The question here is at which share of La replaced by Y the mean nearest-neighbour distance of La3NbO7 (Cmcm) reaches 2.1149 Å, within 0.0010 Å. We answer it with SevenNet-0 calculations in SevenNet 0.13.0. Only a fixed set of settings is available for runs, namely 0, 33.3, 66.7, 83.3 and 100 %.

Starting at 0 %, we get 2.1785 Å. With the first run at one end of the range and its value too high, the remaining choices all lie on one side. Running 66.7 % gives 2.1244 Å. Drawing a straight line through the last two results puts the target near 78 %. We run the closest setting, 83.3 %, and get 2.1187 Å. A linear estimate based on the last two runs lands at about 94 %. The run at the nearest setting, 100 %, gives 2.1126 Å. No setting hits the target here. 83.3 % and 100 % sit next to each other and their results bracket 2.1149 Å, yet both miss the tolerance. The nearest one is 100 %, at 2.1126 Å, and interpolating linearly between them puts the target at roughly 94 %.